At what strain along [100] under uniaxial stress does the volume per atom of GdScO3 (Pnma) reach 12.736 Å³, to within 0.010 Å³? Calculations with PBE in VASP 6.6.1 answer the question. Only certain settings are open to the calculations here, namely -3, -1.5, 0, +1.5 and +3 %.

Starting at -3 %, we obtain 12.672 Å³. So far the value is too low. Since stretching a crystal usually gives it more volume, the next setting to try is 0 %, which gives 12.802 Å³.

A linear estimate from the last two runs points to roughly -1.5 %, so the next run is at -1.5 %, the nearest available, giving 12.735 Å³. This falls within the tolerance of the target, and the search ends after three runs.